Dependence of the lattice parameter a of Ta2O5 (C2/c) on share of Ta replaced by V

The question addressed is at which share of Ta replaced by V the lattice parameter a of Ta2O5 (C2/c) comes to 11.7497 Å, within 0.0500 Å. It is answered with HSE06 calculations in the unnamed code. No settings other than 0, 25, 50, 75 and 100 % can be used for runs.

The search is started at 50 %, where 12.3480 Å is obtained. The value exceeds the target. Since the direction is not known from a single run, a second run is made at 100 %, giving 11.7620 Å. This is within the tolerance, and the search ends after two runs.